Finding the biaxial strain in the (10-10) plane that gives LaYO3 (P3m1) a target mean nearest-neighbour distance

At what biaxial strain in the (10-10) plane does the mean nearest-neighbour distance of LaYO3 (P3m1) reach 2.3309 Å, within 0.0007 Å? We answer this with PBE calculations in VASP. Calculations can only be run at the following settings: 0, +0.75, +1.5 and +2.25 %.

The run at 0 % comes out at 2.3334 Å. Starting from an extreme setting gave a value above the target. That leaves only the settings on one side, and +0.75 % comes next, at 2.3314 Å. That meets the tolerance, and the search finishes after two runs.